### Tuning the density of B4AsP2N (Amm2) by pressure

This search concerned the pressure needed for B4AsP2N (Amm2) to reach a density of 3.954 g/cm³, within 0.010 g/cm³. The density was calculated with GFN1-xTB, using tblite 0.8.0. Runs were possible at 0, 4, 8 and 12 GPa and at no intermediate or further settings.

Starting at 0 GPa, the first result was 3.744 g/cm³.

Because pressure raises the density, and the value obtained so far was too low, the appropriate next setting was 8 GPa. It gave 3.890 g/cm³.

Drawing a straight line through the last two results placed the target near 11.5 GPa. The closest setting available was 12 GPa, and it gave 3.960 g/cm³.

Since this fell within the tolerance, the search stopped after three runs.

The runs were recorded as follows, listed in the order of execution.

```
pressure (GPa)  density (g/cm³)
0                         3.744
8                         3.890
12                        3.960
```